Searching crystals of three elements for a target formation energy

Which of 13 crystals of three elements has a formation energy of −0.63 eV/atom, within 0.10 eV/atom? Candidates are calculated one at a time with RPBE in SIESTA 5.4.2.

For guidance, the table gives the known mean atomic mass of every candidate.

| candidate | mean atomic mass (u) |
|---|---|
| Ba4AlSn3 (Pmm2) | 116.55 |
| ScAlN2 (P3m1) | 24.99 |
| TiSi2O6 (C2) | 22.23 |
| ZrGe2Sn (P-4m2) | 88.80 |
| SrLa2In (Heusler) | 120.06 |
| Re2MoO9 (P4/mmm) | 51.03 |
| TiCoSi (P-62m) | 44.96 |
| HfWO5 (Pmn2_1) | 63.19 |
| ZrTi7N4 (Amm2) | 40.19 |
| Mg3ZnO4 (P4/mmm) | 25.29 |
| FeNiIr2 (P4/mmm) | 124.74 |
| ZrTaC (R3m) | 94.73 |
| Ga2PN (P3m1) | 46.11 |

For crystals of three elements, past results show a higher mean atomic mass usually together with a higher formation energy. Candidates are picked accordingly.

1. For TiSi2O6, the first candidate, the calculated formation energy is −2.72 eV/atom.
2. Below target, so the next pick is ZrTaC, whose mean atomic mass, 94.73 u, is higher. Result: −0.60 eV/atom.

Found it. This crystal meets the tolerance after two runs.